Dependence of the lattice parameter c of Al2PN (P3m1) on share of P replaced by As

Calculations with LDA in CP2K were used to find the share of P replaced by As at which Al2PN (P3m1) has a lattice parameter c of 5.8771 Å, within 0.0080 Å. Only the settings 0, 33.3, 66.7 and 100 % can be computed.

We started at 0 % and obtained 5.7225 Å. The search began at an extreme setting. That run gave a value below the target. All remaining candidates therefore lie on one side. The next run, at 66.7 %, gives 5.8136 Å. The direction was right, but the step too small. We therefore continued to 100 % and obtained 5.8739 Å. This meets the tolerance. In total, the search required three runs.

The table that follows reports each run in the order of calculation.

\begin{tabular}{lr}
\hline
share replaced (\%) & c (Å) \\
\hline
0 & 5.7225 \\
66.7 & 5.8136 \\
100 & 5.8739 \\
\hline
\end{tabular}